To find the pressure at which Sn2SeS (Pmn2_1) has a band gap of 0.506 eV (within 0.010 eV), I did a series of LDA runs with Quantum ESPRESSO. The crystal structures themselves come from an earlier relaxation with rVV10. The calculations can only be run at 0, 2, 4 and 6 GPa.

Starting at 0 GPa, I obtained 0.638 eV. The first run used a setting at one end of the range, and its result was too high. That leaves only the settings on one side, so I tried 2 GPa next, which gave 0.507 eV. That falls within the tolerance, so no further runs were needed.